The aim is to find the number of layers that gives CdI2 (CdI2 type) a band gap of 2.780 eV, to within 0.006 eV. We run calculations with MS2 in GPAW 26.7.0 to find it. The crystal structures were relaxed with PBE+D3(BJ) before these calculations. The runs are limited to 1, 2, 3 and 4 layers.

We start at 3 layers. The result is 2.679 eV. The value is too low. With only one run, we do not know which direction helps. We try 1 layer next and get 2.783 eV. That is close enough to the target of 2.780 eV. The search stops here.